Selecting from crystals that contain magnesium by effective electron mass

Among 9 crystals that contain magnesium, one with an effective electron mass of 0.134 mₑ (tolerance 0.020 mₑ) is sought. Candidates are calculated one after the other with GLLB-SC in GPAW 26.7.0. Before these calculations, all structures were relaxed with PBE.

Previous calculations have established the band gap of each candidate. These values are collected here.

| candidate | band gap (eV) |
|---|---|
| SrMgZnN2 (P2/m) | 2.346 |
| Mg3Zn2CdHg2Te8 (C2) | 1.809 |
| MgO (rock salt) | 7.920 |
| MgSn4Se2S3 (Cm) | 0.560 |
| CaMgHN (I4_1md) | 3.769 |
| MgCO3 (R-3c) | 8.459 |
| MgSiAs2 (Pna2_1) | 2.480 |
| MgZnCd2Te4 (I-4) | 2.034 |
| Ba2MgBr6 (P-3m1) | 5.760 |

Since earlier results for crystals that contain magnesium show that a larger band gap mostly goes with a larger effective electron mass, the band gap serves as a guide in this search.

The search begins with SrMgZnN2. Its calculated effective electron mass is 0.198 mₑ.

The result lies above the target. We therefore move to a smaller band gap and calculate MgZnCd2Te4 (2.034 eV), which yields 0.124 mₑ.

This crystal therefore meets the requirement, which completes the search.